A search over the biaxial strain in the (001) plane for a desired band gap in WMoO6 (P4cc)

At which biaxial strain in the (001) plane does the band gap of WMoO6 (P4cc) come to 0.747 eV, within a tolerance of 0.010 eV? Calculations with PBEsol, carried out in VASP 6.6.1, are used to answer this. Runs were possible at -2.25, -1.5, -0.75 and 0 % only, and the discussion below is confined to these settings.

A first run is made at -1.5 %, yielding 0.900 eV. This value is above the target, and a single run does not reveal in which direction the setting should change. A second calculation is therefore made at -0.75 %, giving 0.825 eV.

Linear estimation from the two latest runs suggests a setting of about +0.03 %. The nearest available choice, 0 %, is calculated next and yields 0.753 eV. The result agrees with the target of 0.747 eV to within the tolerance, so no further runs are required.